# A worked search through crystals of space group F-43m for a given Fermi velocity

Here it is shown how one of 12 crystals of space group F-43m can be found with a Fermi velocity within 0.30 ×10⁵ m/s of 9.31 ×10⁵ m/s. Each calculation is made with PBE in GPAW 26.7.0 and covers a single candidate. The crystal structures used here had been relaxed beforehand with a different method, PBEsol.

The table below gives the known mean atomic mass of all candidates.

```
candidate  mean atomic mass (u)
MnAlFeCo                     49
InAgAu2                     154
TiAlAgPd                     72
TiGaAgPd                     83
LuZnInNi                    103
TiInAgPd                     94
MnAlFeAu                     84
LiBeCuIr                     68
AlNiAg2                      75
GaAgAu2                     143
AlNiCu2                      53
FeCoNi2                      58
```

The choice of candidates can be guided by earlier results for crystals of space group F-43m. In those, the Fermi velocity was mostly higher when the mean atomic mass was higher.

To begin with, the Fermi velocity of TiInAgPd is calculated. It is 3.12 ×10⁵ m/s. A higher mean atomic mass should bring the value up, so InAgAu2 is chosen, with 154 u. Its result is 13.39 ×10⁵ m/s. The result lies above the target. For this reason LuZnInNi is taken next, as its mean atomic mass is lower (103 u). A value of 5.09 ×10⁵ m/s is obtained. This result is too low, so a crystal with a higher mean atomic mass is chosen next: GaAgAu2, whose mean atomic mass is 143 u. It gives 9.23 ×10⁵ m/s. This result lies within the tolerance, and the search among the crystals is stopped here after four runs.